Which of 10 crystals of space group R-3m has a longitudinal speed of sound of 6.5 km/s, within 0.1 km/s? The longitudinal speed of sound is calculated with MACE-MPA-0 in MACE 0.3.16, one candidate at a time.

In the following table, the mean nearest-neighbour distance known from earlier calculations is shown for each candidate.

| candidate | mean nearest-neighbour distance (Å) |
|---|---|
| Sc2AsSe | 2.7181 |
| HoScSb2 | 2.9893 |
| FeNiSi4 | 2.3253 |
| LuZrN2 | 2.3177 |
| CaPbSe2 | 3.0258 |
| Ni3IrSi8 | 2.3620 |
| Cu7Mo6 | 2.4948 |
| MgGa2N2 | 2.0841 |
| Mg3ZnO4 | 2.1280 |
| VCdN2 | 2.1471 |

In earlier results for crystals of space group R-3m, the mean nearest-neighbour distance and the longitudinal speed of sound mostly change in opposite directions: a larger mean nearest-neighbour distance is accompanied by a lower longitudinal speed of sound. The choice of candidates follows this trend. For Mg3ZnO4, the first candidate, a longitudinal speed of sound of 8.0 km/s is calculated. The value exceeds the target. Next, Cu7Mo6 is chosen for its larger mean nearest-neighbour distance (2.4948 Å), and 6.1 km/s is obtained. A straight line through the last two results puts the target at a mean nearest-neighbour distance of about 2.4176 Å. Of the remaining candidates, Ni3IrSi8 comes nearest (2.3620 Å) and gives 6.1 km/s. Since the result is too low, a smaller mean nearest-neighbour distance is required. The candidate LuZrN2 (2.3177 Å) gives 6.7 km/s. Too high a value calls for a larger mean nearest-neighbour distance, and FeNiSi4, with 2.3253 Å, is calculated next, yielding 6.6 km/s. The crystal looked for is thus identified, its result matching the target of 6.5 km/s.